Among 12 crystals of space group Pmmm that contain palladium, we look for one with a density of states near the Fermi level of 0.678 states/eV per atom, to within 0.030 states/eV per atom. Candidates are calculated one after another with PBEsol in the unnamed plane-wave code. From earlier calculations, the mean nearest-neighbour distance of every candidate is known. The values are:

```
candidate    mean nearest-neighbour distance (Å)
Fe2CoNi4Pd                                2.4691
NiCuPdSn                                  2.6548
MnFe3Pd2Pt2                               2.6091
Ni3Pd                                     2.4569
NiPdW2                                    2.6029
CoPd                                      2.4678
Ag3AuPd3Sb                                2.7871
MnFeNi3Pd3                                2.5443
NiCuPd4Sn2                                2.6836
TiPdSi2                                   2.6193
MnPd2Pt2Ru3                               2.6282
FeCo2Pd                                   2.4541
```

In earlier results for crystals of space group Pmmm that contain palladium, the mean nearest-neighbour distance and the density of states near the Fermi level mostly move in opposite directions: a larger mean nearest-neighbour distance, a lower density of states near the Fermi level. This trend guides the search among the candidates.

FeCo2Pd is calculated first and gives 0.955 states/eV per atom. To lower the result, Fe2CoNi4Pd is taken next, with a larger mean nearest-neighbour distance of 2.4691 Å. It gives 0.682 states/eV per atom. This is the crystal that was looked for. The search took two runs.